**Target formation energy: a search among crystals of space group P321**

Which of the 9 crystals of space group P321 has a formation energy of 0.2571 eV/atom, to within 0.0500 eV/atom? The formation energy is calculated for one candidate at a time with PET-OMat-S in UPET 0.3.1. Each candidate's mean nearest-neighbour distance has already been calculated. The values are summarised in the table below.

| candidate | mean nearest-neighbour distance (Å) |
|---|---|
| Si3SnC2 | 1.93 |
| Ta5NbCo2S12 | 2.38 |
| Ta3Nb3Co2S12 | 2.39 |
| LiCu2H6 | 1.72 |
| LiAg2H6 | 1.84 |
| LiIn2H6 | 1.93 |
| LiAu2H6 | 1.84 |
| Al10WMo | 2.76 |
| Fe4Co3Ni3Pd2 | 2.48 |

Earlier results for crystals of space group P321 show that those with a larger mean nearest-neighbour distance mostly have a lower formation energy, and this guides the choice of the next candidate. For the first candidate, LiIn2H6, the result is 0.1712 eV/atom. As the value falls short of the target, a crystal with a smaller mean nearest-neighbour distance is chosen next. This is LiAg2H6, at 1.84 Å, and the result is 0.2647 eV/atom. The value is close enough to 0.2571 eV/atom, so this is the crystal required.